# Which crystal to pick among crystals of space group P-3m1 for a target formation energy

Among 11 crystals of space group P-3m1, the task is to find one with a formation energy of −0.464 eV/atom, within 0.100 eV/atom. Candidates were run with PBEsol in the unnamed plane-wave code, one by one.

Below, each candidate is listed with its mean nearest-neighbour distance as found in earlier calculations.

| candidate | mean nearest-neighbour distance (Å) |
|---|---|
| TlIr2Sn2 | 2.696 |
| Ba2SrFe3O9 | 2.083 |
| EuIn2Bi2 | 3.148 |
| MgHfIn2O6 | 2.089 |
| Sr3Zr2RuO9 | 2.169 |
| TaNbC | 2.178 |
| Ba5Ta2Nb2O15 | 2.088 |
| ZrHf2C2N | 2.275 |
| HfAu2PbO4 | 2.055 |
| BaSrO2 | 2.621 |
| Cd3SeS2 | 2.725 |

Within crystals of space group P-3m1, the mean nearest-neighbour distance and the formation energy have mostly risen together in earlier results: a larger mean nearest-neighbour distance, a higher formation energy. That helps decide where to look.

1. The first candidate is BaSrO2, whose formation energy comes out at −2.645 eV/atom.
2. Too low, so we looked for a larger mean nearest-neighbour distance. The choice is Cd3SeS2, whose mean nearest-neighbour distance is 2.725 Å, and the result is −0.526 eV/atom.

That matches the target of −0.464 eV/atom, and the search ends with this crystal.